Our target is a transverse strain of -0.278 % for TiSO5 (Pnma), within 0.060 %. We vary the strain along [010] under uniaxial stress and calculate each setting with CHGNet 0.3.0 in the chgnet package. We restrict the search to -2, -1, +1 and +2 %, since these are the only settings at which a run is possible.

The first run, at -2 %, gives 0.613 %. The value so far is too high. Since a crystal that is stretched in one direction usually shrinks across it, we move to -1 %, which gives 0.323 %.

A straight line through the last two runs reaches the target at about +1.1 %. The nearest available setting is +1 %, which gives -0.283 %. We are now within the tolerance, so no further run is needed. The search takes three runs in total.